I want to find, among 9 crystals that contain aluminium, one with a bulk modulus of 111 GPa, within 4 GPa. I compute the candidates one after another with PBEsol in VASP.

Before starting, I collect the known formation energy of each candidate from earlier calculations in a table.

```
candidate            formation energy (eV/atom)
Nb2Al3Ni (P6_3/mmc)                       -0.52
NbAlIr2 (P4/mmm)                          -0.81
Al3Sn (P6_3/mmc)                           0.13
AlIn5As4P2 (Pmm2)                         -0.23
Zn2AlAgS4 (I-42m)                         -0.78
AlGaIn3As5 (R3m)                          -0.24
AlIn2AsP2 (P3m1)                          -0.27
AlGa3Sb2As2 (Pm)                          -0.22
TiNbAl2 (I-4m2)                           -0.33
```

Earlier results for crystals that contain aluminium show that those with a higher formation energy mostly have a lower bulk modulus. I use this to guide the choice of the next candidate.

My first calculation is for TiNbAl2. It gives 136 GPa.

The last value is too high. I continue with AlGa3Sb2As2, whose formation energy of -0.22 eV/atom is higher, and get 60 GPa.

A straight line through the last two results puts the target at a formation energy of about -0.29 eV/atom. Among the remaining candidates, AlIn2AsP2 comes nearest (-0.27 eV/atom). It gives 68 GPa.

Outcome: no crystal found. The window for the formation energy set by the results and the search rule runs from -0.33 eV/atom to -0.27 eV/atom, and I have no untried candidate inside it. Closest result: TiNbAl2, 136 GPa.